# Search among crystals that contain scandium for a crystal with the wanted volume per atom

The question is which of 11 crystals that contain scandium has a volume per atom of 13.2 Å³, to within 0.2 Å³. The volume per atom is calculated for one candidate at a time with LDA in CP2K.

The mean atomic mass is available for all the candidates, as follows.

| candidate | mean atomic mass (u) |
|---|---|
| YSc4N5 (R-3m) | 33.88 |
| ScGaO3 (R3c) | 32.54 |
| Sc2GaBN4 (Pm) | 28.31 |
| ScAlO3 (R3m) | 23.99 |
| ScAlAs2 (P3m1) | 55.45 |
| Sc2BN3 (P-3m1) | 23.79 |
| LaScO3 (P3m1) | 46.37 |
| Y2Sc5InN8 (Cmmm) | 39.34 |
| YSc2N3 (I4/mmm) | 36.81 |
| ScAl3O6 (Cm) | 22.19 |
| ScIn3N4 (P-43m) | 55.68 |

Earlier results for crystals that contain scandium show that those with a higher mean atomic mass mostly have a larger volume per atom, which guides the choice here. The first candidate is ScAl3O6, and its volume per atom comes out as 9.3 Å³. Since that is too low, ScGaO3 is run next for its higher mean atomic mass (32.54 u). It gives 10.4 Å³. Too low. Moving to a higher mean atomic mass, we try Y2Sc5InN8 (39.34 u), which gives 11.9 Å³. The last two results, joined by a straight line, point to a mean atomic mass of about 45.23 u. Running LaScO3 (46.37 u), the nearest remaining, gives 13.3 Å³. This is the crystal we were looking for, so the search stops here.